Search among crystals that contain nitrogen for a chosen mean nearest-neighbour distance

We searched 11 crystals that contain nitrogen for one with a mean nearest-neighbour distance of 2.2417 Å, to within 0.0200 Å. Candidates were calculated one after the other with PET-OMat-S in UPET. Before the search, the mean atomic mass of each candidate was already available. It is listed below.

| candidate | structure | mean atomic mass (u) |
|---|---|---|
| AlBAsN | P3m1 | 31.68 |
| Sm3InN | Pm-3m | 115.98 |
| YScN2 | I4_1/amd | 40.47 |
| GaIn2As2N | Cm | 77.20 |
| NbVCN | P3m1 | 42.47 |
| B6AsP2N3 | P31m | 20.31 |
| Ge3N4 | P31c | 39.13 |
| ScAl2N3 | Immm | 23.49 |
| HfTiVN3 | P3m1 | 53.22 |
| Ga5AsP3N | Imm2 | 53.05 |
| GaB2PN2 | I-4m2 | 25.06 |

Earlier results for crystals that contain nitrogen show that those with a higher mean atomic mass mostly have a larger mean nearest-neighbour distance. We use this to guide the choice of candidates. The search begins with Sm3InN. Its mean nearest-neighbour distance is 2.6830 Å. The value lies above the target. A crystal with a lower mean atomic mass is therefore next: GaIn2As2N, whose mean atomic mass is 77.20 u. It gives 2.2345 Å. The search is complete: this is the crystal being looked for.